Exercise: at which pressure does the minimum direct gap of Si2SnCO8 (P3m1) reach 3.01 eV, within 0.02 eV? We answer this with calculations using PBE in VASP. Structure relaxation was done earlier, with PBEsol. A calculation is possible at 0, 1.5, 3, 4.5 and 6 GPa, but at no other setting.

The first setting is 0 GPa. The value there is 2.70 eV.

The first run used a setting at one end of the range, and its value is too low. Only settings on one side remain. The next run uses 1.5 GPa. It gives 2.81 eV.

The last two runs define a straight line. On it, the target lies at roughly 4.2 GPa. The closest setting we can use is 4.5 GPa, which gives 3.02 eV.

The result lies within the tolerance. We are done after three runs.